# Search among crystals of space group Cm that contain carbon for a target minimum optical phonon frequency

The question was which of 11 crystals of space group Cm that contain carbon has a minimum optical phonon frequency of 102 cm⁻¹, within 5 cm⁻¹. We calculated the minimum optical phonon frequency for one candidate at a time with PET-OMat-S in UPET.

Values of bulk modulus for all candidates were available from earlier calculations:

```
candidate	bulk modulus (GPa)
SiSnC	102
Ta2WMo3C6	302
WMo6C7	350
GeSn3C2	79
Si7C5	107
Zr2SiC3	170
ZrSi5Ge4C2	88
TiTa5C2N4	285
Hf2Ti3B2C3	210
GePb6C	31
SiC11	352
```

Earlier results for crystals of space group Cm that contain carbon showed that those with a higher bulk modulus mostly have a higher minimum optical phonon frequency. This guided the choice of candidates. The first candidate was SiC11, and its minimum optical phonon frequency came out as 306 cm⁻¹. The value was above the target. We moved to a lower bulk modulus and took GePb6C (31 GPa), which gave 24 cm⁻¹. Following a straight line through the last two points, we aimed for a bulk modulus of about 120 GPa. The nearest remaining crystal, Si7C5 at 107 GPa, gave 89 cm⁻¹. This was too low, so a crystal with a higher bulk modulus came next: Zr2SiC3, whose bulk modulus is 170 GPa. It gave 166 cm⁻¹. After four runs, the search was stopped. The earlier results and the search rule pointed to a bulk modulus between 107 GPa and 170 GPa for a target of 102 cm⁻¹. No untried candidate lay in that interval, and the nearest value found was 89 cm⁻¹, for Si7C5.